Matching a wanted density among crystals that contain titanium

Among 12 crystals that contain titanium, we look for one whose density is 4.3 g/cm³, give or take 0.2 g/cm³, using PET-OMat-S in UPET to calculate one candidate after another. The mean atomic mass of every candidate is already known and listed below.

```
candidate  structure  mean atomic mass (u)
ZrHf2TiN4       P2/m                 69.01
TiTaVC3         Imm2                 52.63
Hf2TiCrN4       P2/m                 64.11
Hf2TiNbO8       Cmm2                 52.15
Ti2CoSi        F-43m                 45.69
TiMoN           Cmmm                 52.61
TiNi3       P6_3/mmc                 55.99
LiTiPbH6      P4/nmm                 29.78
Ti2SnBrN3     P4/mmm                 48.05
TiCrWN3        P-3m1                 54.29
TiMoSe2        P-3m1                 75.44
TiTe         WC type                 87.73
```

The search is guided by earlier results for crystals that contain titanium, in which a higher mean atomic mass usually came with a higher density.

Calculated first, Hf2TiNbO8 yields a density of 7.1 g/cm³. The value is above the target, so the next choice is LiTiPbH6, with a lower mean atomic mass of 29.78 u, and it gives 4.3 g/cm³. That matches the target of 4.3 g/cm³ within the tolerance, so the search ends with this crystal.